For Ba2TiSnO6 (Pmm2), the pressure required for an effective electron mass of 1.060 mₑ within 0.040 mₑ is located by successive revPBE runs in SIESTA. Geometries were taken from a preceding PBE relaxation. Calculations are available only at the following settings: 0, 3, 6, 9 and 12 GPa.

At 0 GPa, the initial calculation yields 0.344 mₑ. An extreme setting was tried first. Its result was too low, which leaves only the settings on one side of it. Of these, 6 GPa is run next and gives 0.347 mₑ. Proceeding in the same direction to 9 GPa gives 0.349 mₑ. The change was in the right direction but insufficient. Continuing to 12 GPa gives 1.048 mₑ. This lies within the tolerance, and the search ends.